A wanted band gap among crystals of space group C2/m: search notes

Question: which of the 13 crystals of space group C2/m has a band gap of 4.0 eV, within 0.2 eV? I calculate the band gap with LAK in VASP 6.6.1, one candidate at a time. The structures were relaxed beforehand with PBE, not with the method used here.

For all candidates the mean atomic mass is known beforehand, as listed here:

```
candidate	mean atomic mass (u)
Fe2PbAs2H2O10	37.10
Sc2AlInN4	35.97
FeNi2Mo2	73.03
In3Au5Se4	137.10
Sr2HfSnO6	56.84
TaReSi4	79.92
YScN2	40.47
Sc4AlInN6	33.81
Zn2P2O7	27.70
AlGaO3	28.94
Si3SnO8	27.58
PdPtTe4	135.32
Al2O3	20.39
```

For crystals of space group C2/m, earlier results suggest that the band gap is mostly smaller where the mean atomic mass is higher. I pick candidates on that basis.

1. I begin with FeNi2Mo2 and get 0.0 eV.
2. Too low, so next a crystal with a lower mean atomic mass: Si3SnO8, at 27.58 u. It gives 4.1 eV.

This is the crystal sought. Search finished after two runs.